Which of 11 crystals with the half-Heusler structure has a transverse speed of sound of 2.56 km/s, to within 0.07 km/s? To answer this, the transverse speed of sound is calculated for one candidate at a time, with PBEsol in VASP. The following table shows the mean nearest-neighbour distance of the candidates, as found in earlier calculations.

| candidate | mean nearest-neighbour distance (Å) |
|---|---|
| YAuPb | 2.917 |
| InNiSb | 2.680 |
| ZnCuP | 2.423 |
| NiMoSi | 2.399 |
| BaSrGe | 3.359 |
| NbCoGe | 2.442 |
| NbTlPt | 2.705 |
| ZrAlAu | 2.707 |
| ScPdP | 2.567 |
| ScPdSb | 2.725 |
| LiZnN | 2.104 |

The choice is guided by earlier results for crystals with the half-Heusler structure, in which those with a larger mean nearest-neighbour distance mostly have a lower transverse speed of sound.

1. The search begins with LiZnN, for which the calculation gives 4.31 km/s.
2. The result is above the target. We therefore move to a larger mean nearest-neighbour distance and take YAuPb (2.917 Å), which gives 1.88 km/s.
3. From the last two results, a straight line suggests a mean nearest-neighbour distance of about 2.689 Å. The remaining candidate closest to this is InNiSb (2.680 Å), giving 2.13 km/s.
4. Assuming a straight line through the last two results gives an estimated mean nearest-neighbour distance of 2.272 Å. Of the candidates still open, NiMoSi, with 2.399 Å, is closest. It gives 2.51 km/s.

That matches the target, 2.56 km/s, and the search ends here.